**Finding a target volume per atom within crystals that contain yttrium**

The task is to find, among 12 crystals that contain yttrium, a crystal whose volume per atom is 25.560 Å³, within 0.080 Å³. Each candidate is calculated in turn with SevenNet-0+D3(BJ) as implemented in SevenNet. The mean atomic mass of each candidate is already known and is listed below.

```
candidate,structure,mean atomic mass (u)
YIn3N4,C2/m,61.17
YScTa2O8,P2,51.98
YAlO3,R3m,32.78
Y2ScInN4,R3m,49.20
YInN2,P2_1/m,57.94
YAl2N3,Cmc2_1,30.82
YScInN3,Cmcm,48.45
YAlInN3,P3m1,45.45
Na2CeYSe4,C2/m,73.86
Y2TaNbO8,P-1,48.30
YScAl2N4,P2/m,30.48
YSc2AlN4,I-4m2,32.73
```

Earlier results for crystals that contain yttrium show a tendency for the volume per atom to be larger when the mean atomic mass is higher. This is used to guide the selection. For Y2ScInN4, the first candidate, the volume per atom comes out as 13.157 Å³. With the result below the target, we continue with Na2CeYSe4, whose mean atomic mass is higher at 73.86 u. It gives 25.560 Å³. This crystal is therefore the one that was sought, and the search ends after two runs.